Looking through crystals of space group P4/mmm that contain oxygen for a given band gap

Which of 8 crystals of space group P4/mmm that contain oxygen has a band gap of 0.43 eV, within 0.10 eV? We calculate the band gap for one candidate at a time with revPBE+D3(BJ) in CP2K.

The table below lists the known mean atomic mass of each candidate.

| candidate | mean atomic mass (u) |
|---|---|
| InPbO2 | 88.50 |
| BaCa2PbO | 88.14 |
| Ba2CaPbO | 107.59 |
| LiInO | 45.92 |
| MgCdO2 | 42.18 |
| Na2CaOF2 | 23.34 |
| MgZnO2 | 30.42 |
| Mg3ZnO4 | 25.29 |

For crystals of space group P4/mmm that contain oxygen, earlier results suggest that the band gap is mostly smaller where the mean atomic mass is higher. We let this guide the search. The first candidate is LiInO, and its band gap comes out as 0.00 eV. To bring the result up, we choose MgZnO2, whose mean atomic mass is lower at 30.42 u. The calculation gives 1.63 eV. The straight line through the last two results meets the target at a mean atomic mass of about 41.83 u, so MgCdO2, with 42.18 u, comes next. It gives 0.39 eV. This is the crystal we were looking for, and the search ends here.